**Which biaxial strain in the (001) plane gives GaIn2As2P (P-4m2) the mean nearest-neighbour distance we want?**

Using PET-MAD-S 1.6+D3(BJ) in UPET 0.3.1, I look for the biaxial strain in the (001) plane at which the mean nearest-neighbour distance of GaIn2As2P (P-4m2) equals 2.527 Å, within 0.001 Å. I can only run the calculations at -1, 0, +1 and +2 %, so the answer must be picked from these settings.

I start at 0 % and get 2.510 Å. With the value too low, I look at what we know: stretching a crystal usually moves its atoms apart. This points me to +2 %, and that run gives 2.527 Å. The result lies within the tolerance, so I am done after two runs.